### The formation energy of crystals that contain silicon: a screening study

The search covers 11 crystals that contain silicon, with a target formation energy of -0.47 eV/atom and a tolerance of 0.03 eV/atom. The formation energy of one candidate at a time is calculated with RPBE in VASP 6.6.1.

For each candidate, the mean nearest-neighbour distance from previous calculations is given in the table below.

| candidate | mean nearest-neighbour distance (Å) |
|---|---|
| Si3Sn2Pb3 (P3m1) | 2.7218 |
| Ni2Pt2IrSi4 (P3m1) | 2.3794 |
| FeSi (P2_13) | 2.2877 |
| CoW2Si (F-43m) | 2.6401 |
| TiVSi2 (Cmmm) | 2.5374 |
| HfSi2N4 (I-42d) | 1.8034 |
| CoRe2Si (F-43m) | 2.6029 |
| FeSi (rock salt) | 2.3784 |
| Ni2PdIrSi4 (Pm) | 2.3752 |
| SiC (P6_3mc) | 1.9025 |
| SiGeSn2 (P3m1) | 2.6759 |

As a guide, earlier data on crystals that contain silicon show that the formation energy is mostly higher for those whose mean nearest-neighbour distance is larger.

Candidate 1 is CoW2Si, and the result is 0.13 eV/atom. Too high. Moving to a smaller mean nearest-neighbour distance, the next candidate is FeSi (P2_13) (2.2877 Å), with a result of -0.45 eV/atom. The result agrees with the target of -0.47 eV/atom within the tolerance. The search ends with this crystal.